The task for SnPb3S4 (Cmmm) is to find the pressure that brings its lattice parameter a to 8.23 Å, within 0.01 Å, using PET-OMat-S calculations in UPET 0.3.1. Only 0, 1.5, 3, 4.5 and 6 GPa are available as settings for the runs.

A first run is made at 3 GPa and gives 8.29 Å. Result too high at this point. It is known that pressure usually shortens the lattice parameters. Following that, 6 GPa was tried and gave 8.17 Å. A straight line through the last two runs reaches the target near 4.5 GPa. The nearest available setting is 4.5 GPa, which gives 8.23 Å. Close enough to 8.23 Å. Done after three runs.